Search over biaxial strain in the (111) plane for Li2S (antifluorite). Target longitudinal speed of sound: 7.38 km/s within 0.02 km/s. Each run is a PBEsol calculation in Quantum ESPRESSO. The available settings are -2.4, -1.2, 0, +1.2 and +2.4 %. No others can be run.

At 0 %, the first calculation gives 7.18 km/s.

The value lies below the target. A second run at −1.2 % should show the direction. It gives 7.29 km/s.

Drawing a straight line through the two latest runs points to about −2.2 %. So the next run is at −2.4 %, which gives 7.39 km/s.

The value is within the tolerance. The target was 7.38 km/s. Runs made: three runs.